**Screening of crystals of space group P2_13 for a given density of states near the Fermi level**

The search covers 10 crystals of space group P2_13. Density of states near the Fermi level is calculated successively with PBE in FLEUR MaX-R8.1 until a value within 0.020 states/eV per atom of 1.046 states/eV per atom is found. Crystal structures were relaxed with PBEsol before these calculations. Mean atomic mass of the candidates, known in advance:

| candidate | mean atomic mass (u) |
|---|---|
| PdSi | 67.3 |
| BeAu | 103.0 |
| MnGe | 63.8 |
| TcSi | 62.5 |
| NiSi | 43.4 |
| PtSi | 111.6 |
| CrSi | 40.0 |
| AlPd | 66.7 |
| MgPt | 109.7 |
| AlPt | 111.0 |

In earlier results for crystals of space group P2_13, mean atomic mass and density of states near the Fermi level mostly move in opposite directions: a higher mean atomic mass means a lower density of states near the Fermi level. This informs which candidate is tried.

Candidate 1: PdSi, result 0.319 states/eV per atom.

Too low. Next candidate with a lower mean atomic mass: CrSi (40.0 u), result 1.046 states/eV per atom.

Search complete: this crystal meets 1.046 states/eV per atom.